WMoTe3S (P3m1): biaxial strain in the (0001) plane required for a given in-plane stress

Problem: at which biaxial strain in the (0001) plane does the in-plane stress of WMoTe3S (P3m1) reach −3.753 GPa, within 0.500 GPa? Calculations with rev-vdW-DF2 in VASP 6.6.1 answer this. Only the following settings are available for calculation: -2.4, -1.2, +1.2 and +2.4 %.

The search begins at +2.4 %, where the value is 3.698 GPa. The current result is too high. It is known that more stretching needs more tensile stress. The search therefore moves to +1.2 %, which yields 2.008 GPa. From the last two runs, a straight line puts the target near −2.9 %. Taking the closest setting, −2.4 %, gives −4.735 GPa. Target bracketed by −2.4 % and +1.2 %. Next run at −1.2 %: −2.265 GPa. No setting meets the tolerance. The target −3.753 GPa lies between the results for −2.4 % and −1.2 %, which are neighbours, but neither result is close enough. The closest is −2.4 %, with −4.735 GPa. A straight line between the two results reaches the target at about −1.9 %.